**A target shear modulus among crystals of space group P6/mmm**

The question is which of 11 crystals of space group P6/mmm reaches a shear modulus of 107.30 GPa, with a tolerance of 5.00 GPa. PET-OMat-S calculations in UPET test one candidate at a time. Earlier calculations supply the mean nearest-neighbour distance for all candidates, which are listed here.

```
candidate     mean nearest-neighbour distance (Å)
La2Zn3Ni4Ge3                               2.6302
YPt4B                                      2.4484
SrZrNi10                                   2.4727
YGa2                                       2.6853
MoB2                                       1.9695
YAl3Ag2                                    2.7337
CaZrNi10                                   2.4648
ThV2H2                                     2.0447
BaZrNi10                                   2.4810
PrCu3C2                                    2.3049
ZrTi3B8                                    1.9683
```

Among crystals of space group P6/mmm, a larger mean nearest-neighbour distance mostly goes with a lower shear modulus, according to earlier results. The choice of candidate follows this.

PrCu3C2 comes first. Its shear modulus is 34.72 GPa.

Since the value is too low, ZrTi3B8 follows, with its smaller mean nearest-neighbour distance of 1.9683 Å. The result is 232.93 GPa.

Too high, so the search moves to a larger mean nearest-neighbour distance. ThV2H2, at 2.0447 Å, gives 48.17 GPa.

By a straight line through the last two results, the target lies at a mean nearest-neighbour distance of roughly 2.0202 Å. Next is MoB2 (1.9695 Å), with a result of 154.95 GPa.

Going by the results so far and the rule that guided the search, the wanted crystal should have a mean nearest-neighbour distance between 1.9695 Å and 2.0447 Å. None of the untried candidates lies in that range, so the search ends here. The closest result came from MoB2, with 154.95 GPa.